## Screening crystals of space group C222 for a target density of states near the Fermi level

The task is to identify, among 10 crystals of space group C222, one with a density of states near the Fermi level of 0.354 states/eV per atom within 0.030 states/eV per atom. Calculations with WC in FLEUR MaX-R8.1 are carried out for one candidate at a time. Prior to these calculations, the crystal structures had been relaxed with r2SCAN.

The mean atomic mass of each candidate is already known and is listed in the following table.

```
candidate	mean atomic mass (u)
NbV2Si6	40.4
TiV2Si6	35.4
Ti2NbAl6	38.9
TiMo2Si6	45.4
Ti2TaAl6	48.7
NbMo2Si6	50.4
TiTa2Si6	64.3
NbW2Si6	69.9
Ti2Al6Mo	39.3
TiNb2Si6	44.7
```

Within crystals of space group C222, earlier results suggest that the density of states near the Fermi level is mostly lower where the mean atomic mass is higher. The candidates are chosen with this in mind.

1. The search started from NbV2Si6, for which the calculated density of states near the Fermi level is 0.502 states/eV per atom.
2. As the value is too high, the search moved to a higher mean atomic mass, taking TiMo2Si6 (45.4 u). The outcome was 0.372 states/eV per atom.

The result matches the target of 0.354 states/eV per atom, so this is the crystal that was looked for.